The aim is to find the biaxial strain in the (0001) plane that brings the volume per atom of SrCaF4 (R-3m) to 14.961 Å³, within 0.050 Å³. We answer this with PET-OMAD-S in UPET. The available settings are limited to -1.5, 0, +1.5 and +3 %.

At +1.5 %, the first calculation yields 14.816 Å³. So far the result is too low. From physics, stretching a crystal usually gives it more volume. This points to +3 %, and the run gives 15.055 Å³. The target of 14.961 Å³ falls between the results of the adjacent settings +1.5 % and +3 %. Both miss the tolerance, so the search finds no suitable setting. The best of the two is +3 %, which gives 15.055 Å³, and a straight line between the results meets the target at about +2.4 %.